The task is to find the biaxial strain in the (0001) plane that gives InAlN2 (R-3m) a band gap of 3.03 eV. The result may differ from the target by 0.01 eV. Each run uses HSE06@PBE in GPAW. All structures had already been relaxed with PBEsol. This is a different method from the one used for the values. The available settings are limited to -0.5, 0, +0.5 and +1 %.

A first calculation at +1 % yields 2.85 eV. The first run was made at a setting at one end of the range, and its value was too low, so only settings on one side remain. The next run therefore uses +0.5 %, which gives 2.94 eV. A straight line through the two latest runs suggests about 0.00 %. The run is made at 0 %, the closest available setting. It gives 3.03 eV. The search is complete. At 0 % the result is 3.03 eV, close enough to 3.03 eV.